For WTeSe (single layer), the biaxial strain in its plane is sought that yields an electron affinity of 3.513 eV, with a tolerance of 0.020 eV. Answers are obtained from PBE calculations carried out with VASP. Runs could be performed exclusively at 0, +0.75, +1.5 and +2.25 %, and no intermediate settings were considered.

The first run, at +2.25 %, gives 3.848 eV. A result that is too high at the outermost setting leaves only one direction open. The subsequent run therefore used +0.75 %, for which the value was 3.624 eV.

The straight line through the preceding two runs meets the target at roughly +0.01 %. At the nearest available setting, 0 %, the result is 3.503 eV. The result agrees with the target of 3.513 eV within the tolerance, which concludes the search.

For reference, the complete sequence of runs is given in the following table.

```
strain (%),electron affinity (eV)
2.25,3.848
0.75,3.624
0,3.503
```